One at a time, 9 crystals that contain nitrogen are examined with TPSS in VASP 6.6.1 to find a crystal whose density of states near the Fermi level comes to 0.33 states/eV per atom, within 0.01 states/eV per atom. The atomic positions and cell shapes come from a prior relaxation at the rev-vdW-DF2 level.

The table below gives the known mean atomic mass of every candidate.

| candidate | structure | mean atomic mass (u) |
|---|---|---|
| BSbN2 | P-6m2 | 40.1 |
| InCdH2N | P-6m2 | 48.7 |
| In2PN | P-3m1 | 68.7 |
| B2PN | P-3m1 | 16.7 |
| AlB4SbN4 | Cm | 24.8 |
| InBN2 | P-6m2 | 38.4 |
| Ga2PN | P-3m1 | 46.1 |
| Al2PN | P-3m1 | 24.7 |
| AlBPN | P3m1 | 20.7 |

The choice of candidates is guided by a trend seen in earlier results for crystals that contain nitrogen, in which a higher mean atomic mass is mostly accompanied by a higher density of states near the Fermi level. The first calculation, for InBN2, yields 0.12 states/eV per atom. Too low, then. Moving to a higher mean atomic mass leads to In2PN (68.7 u), for which the calculation returns 0.39 states/eV per atom. Too high, then. Moving to a lower mean atomic mass leads to InCdH2N (48.7 u), for which the calculation returns 0.33 states/eV per atom. This crystal is therefore the one sought, and the search ends here.